### Finding the biaxial strain in the (11-20) plane that gives Si (P6_3/mmc) the wanted mean nearest-neighbour distance

We want to find the biaxial strain in the (11-20) plane at which Si (P6_3/mmc) has a mean nearest-neighbour distance of 2.364 Å, give or take 0.001 Å. To find it, we run PBEsol in VASP. Runs exist for 0, +1, +2 and +3 %. Those are the only settings we can pick from.

Starting at +3 %, the result is 2.371 Å. The current value is too high. It is known that stretching a crystal usually moves its atoms apart. Following that, the next setting is +2 %, with a result of 2.364 Å. That is within the tolerance, so the search ends here, after two runs.